Adjusting the strain along [0001] under uniaxial stress to bring TiCrC2 (R-3m) to a target volume per atom

At what strain along [0001] under uniaxial stress does the volume per atom of TiCrC2 (R-3m) reach 9.162 Å³, within 0.009 Å³? To be settled by PET-OMat-S calculations in UPET. The available settings are -3.6, -2.4, -1.2 and 0 %. No runs are possible between or beyond them.

Began at 0 % and got 9.292 Å³. −2.4 % next, because the value is too high and stretching a crystal usually gives it more volume. Result: 9.184 Å³. The change was in the right direction but too small. Continued to −3.6 %, which gives 9.137 Å³. Search ended without a match. The target (9.162 Å³) falls between the results for −3.6 % and −2.4 %, which are adjacent settings, yet both are outside tolerance. −2.4 % comes nearest with 9.184 Å³. Linear interpolation puts the target at roughly −3.0 %.